We looked for a crystal with a maximum atomic spin moment of 0.5 μB, within 0.1 μB, among 10 crystals that contain bismuth. Each candidate was calculated in turn with PBE in VASP 6.6.1.

Values of the mean nearest-neighbour distance, known for each candidate from earlier work, are given in the table below.

```
candidate  structure  mean nearest-neighbour distance (Å)
MnCoBi3Sb         Pm                                2.630
BaMnBiAs      I4/mmm                                2.967
NaTi4BiO8        R3m                                2.012
AlFeBi2O6        R-3                                2.041
GdBi       rock salt                                3.201
MnCu7Bi4        Amm2                                2.669
ScRuBi2O6         R3                                2.130
BaCr2Bi2O     P4/mmm                                2.606
Sc2RuBiO6         R3                                2.085
ScFeBiO       P4/nmm                                2.390
```

The selection was guided by earlier results for crystals that contain bismuth, in which the maximum atomic spin moment was mostly larger where the mean nearest-neighbour distance was larger.

The first candidate was ScFeBiO, whose maximum atomic spin moment came out at 2.6 μB.

The result exceeded the target, and a candidate with a smaller mean nearest-neighbour distance was chosen, NaTi4BiO8 at 2.012 Å. This gave 0.5 μB.

The crystal examined last was accordingly the one being looked for.